**Finding the strain along [001] under uniaxial stress that gives TaVMoO8 (Cm) the wanted minimum direct gap**

Calculations with r2SCAN+rVV10 in the unnamed code were used to determine the strain along [001] under uniaxial stress for which TaVMoO8 (Cm) reaches a minimum direct gap of 1.881 eV, within 0.004 eV. The crystal structures had been relaxed beforehand with r2SCAN. The available runs are restricted to -2, -1, 0, +1 and +2 %, and intermediate settings were not computed.

A first calculation at -2 % yields 1.926 eV. With the first run at an extreme setting giving too high a value, there was only one way to go, and -1 % was run next, giving 1.882 eV. With this the target of 1.881 eV is met within the tolerance, and the search is complete.